Finding a crystal with a given mean nearest-neighbour distance among crystals of space group P3m1

In this example we search 8 crystals of space group P3m1 for a mean nearest-neighbour distance of 2.64 Å, allowing 0.02 Å, and we calculate the mean nearest-neighbour distance of one candidate at a time with PET-MAD-S 1.6+D3(BJ) in UPET. The table below lists the mean atomic mass of every candidate, which is known in advance.

```
candidate   mean atomic mass (u)
Al5GaN6                       24
GaIn3TeSe3                    97
CuSbPCl                       63
MgCdSeS                       62
Zr4SeS7                       56
YScAlN3                       34
GaIn3Te2S2                    92
Zn6SeS5                       53
```

Within crystals of space group P3m1, earlier results show that a larger mean nearest-neighbour distance is mostly found together with a higher mean atomic mass, and we let this guide the choice.

Our first choice is MgCdSeS, for which we obtain 2.52 Å.

Since the value is too low, the search turns to a higher mean atomic mass, choosing GaIn3Te2S2 (92 u). It gives 2.64 Å.

Since this is within the tolerance of the target, this crystal is the one we were looking for.